Finding the pressure that gives HfPdSi (Pnma) its desired volume per atom

Calculations with PBE, performed in the unnamed plane-wave code, are used to locate the pressure at which HfPdSi (Pnma) has a volume per atom of 15.50 Å³, within 0.06 Å³. Calculations are available only at the following settings: 0, 5, 10 and 15 GPa.

The first run, at 0 GPa, gives 16.30 Å³.

It is well established that pressure lowers the volume per atom. As the current result was too high, the setting 10 GPa was the sensible next choice, and it returned 15.46 Å³.

The result falls within the tolerance, which concludes the search.

Between the runs, the value should pass through exactly 15.50 Å³ at approximately 9.52 GPa.